Tuning the mean nearest-neighbour distance of Ga4InAs5 (I-4) by share of As replaced by P

Using UPET 0.3.1 with PET-OMat-S+D3(BJ), runs at several values of the share of As replaced by P are made until the mean nearest-neighbour distance of Ga4InAs5 (I-4) is within 0.0050 Å of 2.3973 Å. Runs are available only at the following settings: 0, 20, 60, 80 and 100 %.

Starting at 100 %, the calculation gives 2.3772 Å. Since the first value, taken at one end of the available settings, was too low, the remaining candidates all lie on a single side. Next comes 80 %, and it gives 2.3868 Å. Drawing a straight line through the last two results puts the target near 58 %. The closest setting on offer is 60 %, and it gives 2.3987 Å. That falls within the tolerance, which completes the search in three runs.

All runs from this section are collected below, in the order in which they were made.

| share replaced (%) | mean nearest-neighbour distance (Å) |
|---|---|
| 100 | 2.3772 |
| 80 | 2.3868 |
| 60 | 2.3987 |